Using MACE-MPA-0 in MACE 0.3.16, candidates from 12 crystals of space group R-3m that contain oxygen are calculated one after another to find an elastic constant C11 of 128.1 GPa, within 10.0 GPa.

From earlier calculations, the formation energies of the candidates are as follows.

| candidate | formation energy (eV/atom) |
|---|---|
| YCuO2 | -2.5039 |
| Mg4Zn3O7 | -2.2346 |
| LiSbO2 | -1.4041 |
| Zr5C2O3 | -1.8700 |
| Eu2TeO | -2.0663 |
| Zn2GaIn3O8 | -1.7124 |
| Sn2SeO3 | -1.2657 |
| SrCaO2 | -2.9465 |
| Zr2Hf2SnO10 | -3.1606 |
| LaZnPO | -1.9773 |
| BaPbO2 | -1.5563 |
| Mg2ScAl3O8 | -3.1647 |

Guiding the choice is a trend seen in earlier results for crystals of space group R-3m that contain oxygen, where a higher formation energy mostly goes with a lower elastic constant C11.

The first candidate is Zr5C2O3, with an elastic constant C11 of 369.2 GPa.

This is too high, so a crystal with a higher formation energy is next: Sn2SeO3, with -1.2657 eV/atom. It gives 120.1 GPa.

With this result, the crystal sought has been found.